**Search of crystals that contain selenium for a set value of density**

Which of 14 crystals that contain selenium has a density of 7.092 g/cm³, within 0.200 g/cm³? To answer this, the density is calculated for one candidate at a time with PET-MAD-S 1.6+D3(BJ) in UPET 0.3.1. The mean atomic mass of each candidate is already known and is listed below.

```
candidate	structure	mean atomic mass (u)
GeSnBi4Se8	Cm	119
Ba2H3Se6N	P-62m	64
GaInTeSe	R3m	98
BSe	R-3m	45
WTeSe	C2/m	130
Ga3In3Te2Se4	Cm	94
Cd2TeSe	P3m1	108
Mg3CdSeS3	P3m1	45
BeCdSeS	R3m	58
HfSeS	P2/m	97
WMoSe3S	Pm	91
Al4Te2SeS	P3	59
MgCd4Se4S	Imm2	82
Sn4SeS7	Pm	65
```

Previous work on crystals that contain selenium shows that a higher mean atomic mass usually goes with a higher density. Within crystals that contain selenium, this serves as a guide when choosing which candidate to calculate.

The search starts with BeCdSeS, which gives 4.662 g/cm³.

Too low, so the search moves to a higher mean atomic mass. GaInTeSe, at 98 u, yields 5.474 g/cm³.

The value is too low. A crystal with a higher mean atomic mass is taken next, WTeSe (130 u), and gives 9.312 g/cm³.

On a straight line through the two latest results, the target corresponds to a mean atomic mass of about 111 u. Among the remaining candidates Cd2TeSe is nearest, with 108 u. Its value is 5.697 g/cm³.

The last two results, taken on a straight line, point to a mean atomic mass of about 116 u. Of those still untried, GeSnBi4Se8 (119 u) lies closest, and it gives 7.068 g/cm³.

Being within the tolerance, this crystal satisfies the search, and no further candidates are examined.